**Screening crystals that contain gallium for a target volume per atom**

Among 9 crystals that contain gallium, we seek one with a volume per atom of 11.964 Å³ ± 0.700 Å³, computing candidates in turn with PBE+D3 using SIESTA. Known values of mean atomic mass for all candidates are given below.

\begin{tabular}{lr}
\hline
candidate & mean atomic mass (u) \\
\hline
AlGa3P4 (P3m1) & 45.01 \\
LaGaO3 (Imma) & 51.33 \\
Ga3AlAs4 (P3m1) & 66.98 \\
Ga3AlN4 (Pm) & 36.52 \\
GaInSe2 (P-6m2) & 85.62 \\
AlGaO3 (R3c) & 28.94 \\
Al2GaIn2Sb5 (R3m) & 96.21 \\
GaInN2 (Pmc2\_1) & 53.14 \\
AlGaIn2As4 (Cm) & 78.25 \\
\hline
\end{tabular}

Among crystals that contain gallium, a higher mean atomic mass has mostly gone with a larger volume per atom in earlier results, and this guides the search. We start with Ga3AlAs4, whose volume per atom comes out as 23.723 Å³. To lower the result, the next candidate has a lower mean atomic mass: Ga3AlN4 at 36.52 u, yielding 11.411 Å³. The search stops here: this is the crystal sought.